This search looks for the share of Ge replaced by C at which the density of SiGe4Sn3 (P3m1) hits 6.24 g/cm³ to within 0.04 g/cm³, using LDA as implemented in SIESTA. The setup allows runs at 0, 25, 50, 75 and 100 % and at nothing in between.

Starting point: 25 %, which gives 5.42 g/cm³.

We are below the target and do not yet know which way to move. So the next run is at 50 %, which gives 5.92 g/cm³.

The linear estimate from the two latest results is about 66 %. At 75 %, the nearest available setting, the result is 6.15 g/cm³.

Going further in the same direction, we run at 100 % and obtain 6.26 g/cm³.

That is within the tolerance, so the search ends here.